Which of these 13 crystals of four elements reaches a transverse speed of sound of 4.936 km/s? A miss of up to 0.100 km/s is allowed. We compute the transverse speed of sound of one candidate after another, using PET-OMat-S in UPET 0.3.1. We start from the mean atomic mass, which is known for all candidates:

\begin{tabular}{lr}
\hline
candidate & mean atomic mass (u) \\
\hline
Sc4Al2InN7 (R3m) & 32 \\
LaCeAl2Si2 (Imm2) & 65 \\
NiPd2RuSi8 (Cm) & 50 \\
CdAg2SnSe4 (Ama2) & 95 \\
TaCuRhRu (P4mm) & 112 \\
Ti2CrAl12Mo (P4/mmm) & 35 \\
HfNb4C2N3 (R3m) & 62 \\
Ga2InAuSb4 (Pmm2) & 117 \\
AlGa2AsP2 (Imm2) & 51 \\
Li2TaPO6 (R3) & 32 \\
TiNiGePb (Pmn2\_1) & 97 \\
TaAlW5Mo (R3m) & 153 \\
TiAlCoRh (P4mm) & 59 \\
\hline
\end{tabular}

We use a rule from earlier results for crystals of four elements. A higher mean atomic mass usually comes with a lower transverse speed of sound. This guides the choice. CdAg2SnSe4 comes first. Its transverse speed of sound is 1.315 km/s. The result is below the target. We move to Sc4Al2InN7, with a lower mean atomic mass of 32 u. Its result is 4.967 km/s. This crystal meets the target of 4.936 km/s. The search is complete.